**Tuning the volume per atom of Mg3As2 (Pn-3m) by biaxial strain in the (001) plane**

The task is to find the biaxial strain in the (001) plane for which the volume per atom of Mg3As2 (Pn-3m) equals 24.112 Å³, allowing 0.040 Å³. Runs are done with r2SCAN in VASP. Possible settings for the runs: 0, +0.8, +1.6 and +2.4 % only.

Run 1, at +0.8 %, gives 23.586 Å³.

As the value is too low and stretching a crystal usually gives it more volume, the search moves to +1.6 %. This gives 23.849 Å³.

A straight line through the last two runs reaches the target at about +2.40 %. Nearest available setting is +2.4 %, which gives 24.113 Å³.

This is close enough to 24.112 Å³, so the search ends here, after three runs.